Screening crystals that contain tin for a chosen formation energy

The target is a formation energy of -1.052 eV/atom, within 0.030 eV/atom. The candidates are 10 crystals that contain tin. Each run uses PBE+D3(BJ) in the unnamed code on one candidate. For every candidate, the mean atomic mass is already known. It is given in the table below.

| candidate | mean atomic mass (u) |
|---|---|
| SnO (P4/nmm) | 67.35 |
| CdSnO2 (P4/nmm) | 65.78 |
| Sn2TeSe3 (P3m1) | 100.32 |
| ZrSnS4 (P2/m) | 56.36 |
| ZrHfSn2S8 (Pm) | 63.63 |
| HfSn3Se2S6 (C2/m) | 73.74 |
| MoSnSe2S2 (P3m1) | 72.79 |
| NbSnSeS3 (P3m1) | 64.46 |
| TiSnSe4 (P-3m1) | 80.41 |
| NbSnSe2S2 (Pm) | 72.28 |

Within crystals that contain tin, the formation energy is mostly higher where the mean atomic mass is higher. This rule from earlier results directs the search. NbSnSe2S2 is calculated first. It gives -0.656 eV/atom. This is above the target. The next crystal is ZrSnS4, whose mean atomic mass of 56.36 u is lower. It gives -1.042 eV/atom. The target of -1.052 eV/atom is reached within the tolerance. This crystal is the answer, found after two runs.